The search seeks, among 9 crystals that contain aluminium, one with a minimum direct gap of 1.16 eV to within 0.08 eV, calculating each candidate in turn with BLYP in Quantum ESPRESSO. The crystal structures were relaxed beforehand with r2SCAN.

Each candidate's mean atomic mass, known in advance, is given below.

```
candidate          mean atomic mass (u)
AlGa2P3 (P3m1)                     43.2
GaAlN2 (P3m1)                      31.2
Sc2AlInO6 (R3)                     32.8
GaAlN2 (I-42d)                     31.2
AlInCu2O4 (P2/m)                   41.6
AlAgTe2 (I-42d)                    97.5
GaAlN2 (P-4m2)                     31.2
Al2Ga2SbAs3 (Pm)                   67.5
AlGa2Ag3O6 (C2/m)                  48.8
```

Earlier results for crystals that contain aluminium show that those with a higher mean atomic mass mostly have a smaller minimum direct gap, which guides the choice of candidates. The first calculation, of GaAlN2 (P-4m2), yields 2.99 eV. Too high, so the search turns to a higher mean atomic mass, choosing Al2Ga2SbAs3 (67.5 u), which gives 0.60 eV. Too low, so the search turns to a lower mean atomic mass, choosing AlGa2Ag3O6 (48.8 u), which gives 1.23 eV. The search ends here, as this crystal fulfils the requirement.